For ScTaNb2Re2 (Imm2), which share of Nb replaced by Zr brings the lattice parameter b to 5.4615 Å, within 0.0040 Å? Each trial is a PBE calculation in the unnamed code. The available settings are 0, 8.33, 12.5 and 25 %. There are no runs at any other setting.

First run, at 12.5 %: 5.4959 Å. 25 % next, since the result is too high and a single run shows no direction. It gives 5.5445 Å. A linear estimate from the last two runs gives about 3.7 %. The closest available setting is 0 %, and it gives 5.4604 Å. Inside the tolerance. The search finishes after three runs.